This search seeks the pressure for which Ca2ZrTiO6 (P4/mmm) has a volume per atom of 13.156 Å³, with a tolerance of 0.030 Å³. Each run is a SevenNet-l3i5 calculation performed in SevenNet 0.13.0. Within this study, a crystal can be evaluated at 0, 3, 6 and 9 GPa only.

Starting at 6 GPa, one obtains 12.736 Å³.

So far the value is too low. It is known that pressure lowers the volume per atom. The search therefore moves to 3 GPa, and the result is 12.947 Å³.

The last two results, joined by a straight line, point to about 0.0 GPa. Calculation at the nearest available setting, 0 GPa, returns 13.176 Å³.

The result lies within the tolerance, so the search is concluded.